We search for the pressure that brings the band gap of Zr3HfS8 (P-4m2) to 0.723 eV within 0.009 eV, using PBEsol in Quantum ESPRESSO 7.5. The setup permits calculations at 0, 1.5, 3 and 6 GPa and at no other settings.

At 0 GPa, the first run yields 0.754 eV. The search opens at the extreme end of the range, and the result there is too high. That leaves settings on one side only. We run 1.5 GPa next and obtain 0.717 eV.

That meets the target of 0.723 eV within the tolerance, and the search stops. Exactly 0.723 eV falls at approximately 1.26 GPa when we interpolate between runs.